# The lattice parameter a of YNbO4 (P-4m2) as a function of pressure

We searched for the pressure that brings the lattice parameter a of YNbO4 (P-4m2) to 3.5469 Å within 0.0010 Å, calculating each setting with PBEsol in Quantum ESPRESSO 7.5. Calculations are available only at 0, 2, 4 and 6 GPa, so the answer is limited to these settings.

We started at 0 GPa, which gives 3.5562 Å. Given that pressure usually shortens the lattice parameters, a value that is too high points toward 4 GPa, and the run there gave 3.5370 Å. From a straight line through the two latest points, the target should lie at about 1.9 GPa. The closest setting, 2 GPa, gives 3.5464 Å. That is close enough to the target, 3.5469 Å, and the search stops here after three runs.